PBE calculations in VASP 6.6.1, one candidate at a time, seek an electron affinity of 3.58 eV (within 0.03 eV) among 11 films with (010) faces that contain sulfur.

Earlier calculations provide the band gap of every candidate, listed below.

| candidate | crystal structure | film | band gap (eV) |
|---|---|---|---|
| Mg2TeS(010) | Cm | 6.5 Å | 2.44 |
| Li4SiGeS6(010) | Cm | 17.7 Å | 2.36 |
| Cd4SeS3(010) | Cm | 6.4 Å | 1.92 |
| ScInS3(010) | Cm | 3.8 Å | 2.17 |
| InCuSeS(010) | Cc | 8.1 Å | 0.65 |
| Zn6Se5S(010) | Cm | 18.1 Å | 1.57 |
| Ge5Te3SeS(010) | Cm | 4.1 Å | 0.89 |
| Zn3HgS4(010) | Cm | 7.9 Å | 1.92 |
| BeCd2Se2S(010) | Imm2 | 18.4 Å | 1.22 |
| HfTiS4(010) | Pc | 6.2 Å | 1.28 |
| ZnCd3Se2S2(010) | Cm | 8.4 Å | 1.59 |

In earlier results for films with (010) faces that contain sulfur, the electron affinity is mostly smaller where the band gap is larger. Candidates are chosen accordingly.

1. The search starts with Ge5Te3SeS(010), whose electron affinity comes out as 3.97 eV.
2. To bring the value down, HfTiS4(010) with a larger band gap (1.28 eV) is calculated next: 5.33 eV.
3. HfTiS4(010) moved the result away from the target, so the band gap is not the only factor. The search continues. Since the value is too high, the search moves to a larger band gap: Mg2TeS(010) (2.44 eV), giving 3.15 eV.
4. A straight line through the last two points calls for a band gap of about 2.21 eV. ScInS3(010), whose band gap is 2.17 eV, comes nearest and gives 4.22 eV.
5. A straight line through the last two results puts the target at a band gap of about 2.33 eV. Of those left, Li4SiGeS6(010) comes nearest (2.36 eV) and gives 3.59 eV.

With the result inside the tolerance of the target, this crystal is the one sought. The search took five runs.